**Locating a crystal of specified Fermi velocity among crystals of two elements**

Which of 12 crystals of two elements has a Fermi velocity of 6.5 ×10⁵ m/s, within 0.2 ×10⁵ m/s? The Fermi velocity is calculated for one candidate at a time with WC in Quantum ESPRESSO 7.5. Before these calculations, the structures were relaxed with PBE. Each candidate's mean atomic mass, known beforehand, is given in the table below.

| candidate | structure | mean atomic mass (u) |
|---|---|---|
| FeO | P4_2/mmc | 36 |
| NiPt | CsCl type | 127 |
| NbP | WC type | 62 |
| PtSb | NiAs type | 158 |
| WMo2 | Fmmm | 125 |
| Ni3Pd | P-6m2 | 71 |
| AlCo3 | P-6m2 | 51 |
| LuAg2 | I4/mmm | 130 |
| FeCo3 | P-6m2 | 58 |
| TaGe | zinc blende | 127 |
| AgF | rock salt | 63 |
| NbC | WC type | 52 |

Among crystals of two elements, a higher mean atomic mass has mostly gone with a higher Fermi velocity in earlier results, and the choice is guided by this.

The first calculation, for NbP, yields 3.2 ×10⁵ m/s.

The result falls short of the target. The next candidate is therefore NiPt, whose mean atomic mass is higher at 127 u, and it yields 3.2 ×10⁵ m/s.

With the result below the target, PtSb follows, having a mean atomic mass of 158 u, which is higher. Its result is 7.5 ×10⁵ m/s.

With the result above the target, LuAg2 follows, having a mean atomic mass of 130 u, which is lower. Its result is 6.4 ×10⁵ m/s.

This crystal meets the target within the tolerance and is the one sought, found after four runs.